Here we search for the pressure that gives Co (fcc) a mean nearest-neighbour distance of 2.3972 Å, within 0.0050 Å. Each run is a calculation with PET-OMat-S in UPET. The available settings are 0, 5, 10 and 20 GPa, and runs can only be done at these values.

Our first run is at 0 GPa. It gives 2.4863 Å. The value so far is too high. Since pressure usually brings the atoms closer together, the next run uses 10 GPa, and it gives 2.3996 Å. This result is within the tolerance, and we are done after two runs.